The pressure at which PtS (P4_2/mmc) reaches a target lattice parameter c

I looked for the pressure at which the lattice parameter c of PtS (P4_2/mmc) reaches 6.0790 Å, within 0.0010 Å, by calculating it with PBEsol in VASP. Only 0, 2.5, 5, 7.5 and 10 GPa can be used as settings.

Starting at 0 GPa, I obtain 6.0678 Å. The value from the first run, taken at an end of the range, was too low. The settings left to try all lie on the same side of it. Of these, 2.5 GPa is next, with a result of 6.0694 Å. Since the last step did not go far enough, I moved on to 7.5 GPa and obtained 6.0792 Å. That is close enough to the target of 6.0790 Å, and no further runs were needed. Interpolated between the calculated points, the setting for exactly 6.0790 Å is roughly 7.40 GPa.